**Finding the biaxial strain in the (100) plane that gives VCoO4 (Cmmm) a chosen density**

For VCoO4 (Cmmm), the density depends on the biaxial strain in the (100) plane. The search seeks a density of 5.208 g/cm³, within 0.020 g/cm³. The calculations use VASP 6.6.1 with PBE. Runs can be made at -1, 0, +1 and +2 % only.

The first run is made at +1 %. The result is 5.082 g/cm³.

The result so far was too low. Since stretching a crystal usually lowers its density, the next run used -1 %. It gave 5.248 g/cm³.

Since the target lies between the values at -1 % and +1 %, the next setting is 0 %. It yields 5.164 g/cm³.

Between the neighbouring settings -1 % and 0 %, the result crosses the target of 5.208 g/cm³. Both results remain outside the tolerance. Of the two, -1 % comes closest, with 5.248 g/cm³. By a straight line, the target would be reached at about -0.5 %.